This search looks for the strain along [111] under uniaxial stress that brings the basal-plane lattice thermal conductivity at 300 K of BeSe (zinc blende) to 103.7 W/(m K). A deviation of up to 0.4 W/(m K) is accepted. All runs use PBEsol in VASP 6.6.1. Calculations could be carried out at -1.5, -0.75, +0.75 and +1.5 % and at no other settings.

The first run, at -1.5 %, gives 111.8 W/(m K). Since the first setting lies at one end of the range, a result that is too high leaves only one side open. The search moves to -0.75 %. This run gives 111.2 W/(m K). The last change helped but was not enough. The next setting is +0.75 %, which gives 107.7 W/(m K). Moving further in the same direction, we run at +1.5 %. It returns 103.5 W/(m K). The result is within the tolerance. No further runs are needed.